# Finding the strain along [111] under uniaxial stress that gives GePb (zinc blende) a chosen transverse strain

This section follows a search for the strain along [111] under uniaxial stress at which the transverse strain of GePb (zinc blende) equals −0.42 % within 0.05 %, using PET-OMAD-S in UPET 0.3.1. We cannot choose the setting freely, because runs are possible only at -1.6, -0.8, +0.8 and +1.6 %.

The first run, at −0.8 %, gives 0.25 %. As a crystal that is stretched in one direction usually shrinks across it, and the present value is too high, the search moves towards +1.6 %. With this setting we obtain −0.44 %. The result therefore meets the target of −0.42 % within the tolerance, and we end the search. If we interpolate between the runs, the value −0.42 % itself is reached at roughly +1.530 %.